**Effective electron mass among crystals that contain aluminium**

This entry searches 13 crystals that contain aluminium for an effective electron mass of 0.21 mₑ, allowing a deviation of 0.02 mₑ. Each candidate is calculated separately with RPBE in SIESTA. These calculations start from structures that had been relaxed with PBEsol. Earlier calculations provide the minimum direct gap for every candidate. These values are given in the following table.

```
candidate     structure  minimum direct gap (eV)
AlIn2Cu3O6         C2/m                    1.340
YAl2GaO6             Cm                    3.447
Sc2Al3In3O12         R3                    3.311
AlGa2InO6            R3                    2.909
Al4Ga4Sb3As5         Pm                    0.405
AlIn2AsP2          P3m1                    0.959
Al4SiO8            C2/m                    4.774
MgAlInO4            R3m                    2.950
AlInO3              R3c                    2.576
TaNbAl2S8            C2                    1.484
Al6Sb3As2P           Pm                    0.704
AlGaIn4P6          P3m1                    0.731
Al2Ga5As6P          R3m                    1.172
```

Among crystals that contain aluminium, a larger minimum direct gap has generally gone together with a larger effective electron mass in earlier results, and the search makes use of this. The search begins with TaNbAl2S8. Its effective electron mass is calculated to be 0.77 mₑ. A smaller minimum direct gap is called for, as the last value was too high. For Al4Ga4Sb3As5, with a minimum direct gap of 0.405 eV, the calculation gives 0.09 mₑ. A straight line through the last two results places the target at a minimum direct gap of about 0.595 eV. Of the remaining candidates, Al6Sb3As2P comes nearest (0.704 eV), and it gives 0.20 mₑ. The search thus ends with this crystal, whose value matches the target of 0.21 mₑ within the tolerance.